### Which of the crystals that contain boron comes closest to the target minimum direct gap

Which of 12 crystals that contain boron has a minimum direct gap of 0.4 eV, within 0.1 eV? To answer this, we calculated the minimum direct gap of the candidates one at a time, with PBEsol in VASP. The table below lists the mean nearest-neighbour distance of the candidates, taken from calculations carried out earlier.

| candidate | mean nearest-neighbour distance (Å) |
|---|---|
| Al2BAsP2 (I-4m2) | 2.230 |
| LaScB2Te6 (R-3) | 2.336 |
| Ga7BAs8 (Pm) | 2.329 |
| Al3GaB2N6 (P31m) | 1.705 |
| B5SbAs2P2 (I-4m2) | 2.042 |
| TiCdB2O6 (R-3) | 1.533 |
| Al2B3N5 (Cm) | 1.558 |
| AlGaBP3 (Imm2) | 2.194 |
| Sc2Al3B3N8 (Pm) | 1.718 |
| B5As2P3 (C2) | 1.977 |
| GaInBN3 (Imm2) | 1.834 |
| Na3BS3 (C2/c) | 2.243 |

For crystals that contain boron, previous results indicate that the minimum direct gap tends to be smaller where the mean nearest-neighbour distance is larger, and the choice of the next candidate followed this trend. We began with Al2B3N5 and obtained a minimum direct gap of 3.0 eV. The result was too high. We therefore chose a candidate with a larger mean nearest-neighbour distance, Al2BAsP2 with 2.230 Å, and obtained 0.7 eV. Following a straight line through the previous two results, we looked for a mean nearest-neighbour distance near 2.318 Å. The best match left was Ga7BAs8, with 2.329 Å, and it gave 0.4 eV. With this result the sought crystal had been found, and no further candidates were examined.